The formation energy of crystals of space group R3 that contain silicon and the search for a given value

Which of 12 crystals of space group R3 that contain silicon has a formation energy of -0.5438 eV/atom, within 0.0090 eV/atom? To find out, I calculated the formation energy of the candidates one at a time with PBEsol in the unnamed code.

For each candidate, the volume per atom has been calculated previously and is given in the following table.

```
candidate   volume per atom (Å³)
Ru4Si3Ge                   13.19
Ru4Si3Sn                   13.97
Ni4Si3Ge                   11.53
Ru4Si3Pb                   14.39
Co4SiGe3                   11.57
FeCo3Si3Ge                 10.95
Mg2HfSiO6                   9.96
SrSiP                      22.78
Pd4Si3Ge                   14.37
MnCrIr6Si8                 12.96
Co3PtSi4                   11.46
Al3Co4Si                   11.41
```

To choose the next candidate, I relied on earlier results for crystals of space group R3 that contain silicon: those with a larger volume per atom mostly show a higher formation energy.

The first candidate was Mg2HfSiO6, for which the formation energy came out as -2.9631 eV/atom. Since this falls short of the target, I turned to a crystal with a larger volume per atom, namely SrSiP (22.78 Å³), and obtained -0.4902 eV/atom. As the value was too high, I moved to Ru4Si3Pb, whose volume per atom of 14.39 Å³ is smaller. It gave -0.2586 eV/atom. With Ru4Si3Pb the result moved the wrong way, contrary to expectation from the volume per atom. Other factors evidently play a part, and I carried on with the search. As the value was too high, I moved to MnCrIr6Si8, whose volume per atom of 12.96 Å³ is smaller. It gave -0.5455 eV/atom. The search can stop here, as this crystal matches the target value, -0.5438 eV/atom.